## Pressure as a control on the band gap of CsLaCl4 (R-3m)

This exercise finds the pressure giving CsLaCl4 (R-3m) a band gap of 4.875 eV, within 0.020 eV. All runs are rSCAN calculations in GPAW. The choice of settings is limited to 0, 1.5, 3, 4.5 and 6 GPa.

At 0 GPa, the first calculation yields 4.630 eV. The first result, taken at an end of the range, was too low. This leaves only one direction open. Running with 1.5 GPa gives 4.742 eV. A straight line through the last two points hits the target at about 3.3 GPa. At 3 GPa, the closest available, we obtain 4.833 eV. The direction was right, the step too short. Going further to 6 GPa gives 4.975 eV. A straight line through the last two runs reaches the target at about 3.9 GPa. The nearest available setting is 4.5 GPa, which gives 4.909 eV. Both neighbouring settings, 3 GPa and 4.5 GPa, miss the tolerance, although the target of 4.875 eV lies between their results. The search therefore reports 4.5 GPa as the closest, with 4.909 eV. Interpolating linearly between the two results gives an estimate of about 3.8 GPa.